## Picking a crystal from crystals that contain aluminium by its band gap

Which of 13 crystals that contain aluminium has a band gap of 4.4 eV, within 0.1 eV? To find out, the band gap is calculated with PBEsol in SIESTA, one candidate at a time. Each candidate's formation energy has been calculated before, and those values are collected below.

<table>
<tr><th>candidate</th><th>structure</th><th>formation energy (eV/atom)</th></tr>
<tr><td>ScAl3B2N6</td><td>Cm</td><td>−1.222</td></tr>
<tr><td>CaMgAl4O8</td><td>F-43m</td><td>−3.042</td></tr>
<tr><td>Sc4Al3N7</td><td>Cm</td><td>−1.937</td></tr>
<tr><td>La3AlFe2O9</td><td>Cmmm</td><td>−2.876</td></tr>
<tr><td>AlGaInP3</td><td>Imm2</td><td>−0.371</td></tr>
<tr><td>Y2AlGa3N6</td><td>P1</td><td>−1.226</td></tr>
<tr><td>YAl2Ga4InN8</td><td>Cm</td><td>−0.951</td></tr>
<tr><td>TiAl</td><td>P4/mmm</td><td>−0.413</td></tr>
<tr><td>ScAlIn2N4</td><td>I-4m2</td><td>−0.864</td></tr>
<tr><td>SrAl2Si2</td><td>P-3m1</td><td>−0.338</td></tr>
<tr><td>YScAlGaN4</td><td>Cm</td><td>−1.436</td></tr>
<tr><td>NaLaAl2Ge2</td><td>Pmm2</td><td>−0.345</td></tr>
<tr><td>TaAl2</td><td>Cmmm</td><td>−0.223</td></tr>
</table>

Earlier results for crystals that contain aluminium offer a useful guide: among them, a higher formation energy mostly goes with a smaller band gap. That pattern shapes the choice of which candidate to try.

The calculation begins with La3AlFe2O9 and returns 0.0 eV.

The value lies below the target. A lower formation energy is needed, and CaMgAl4O8, with −3.042 eV/atom, gives 4.4 eV.

With that, the target of 4.4 eV is met within the tolerance, and the search has found its crystal after two runs.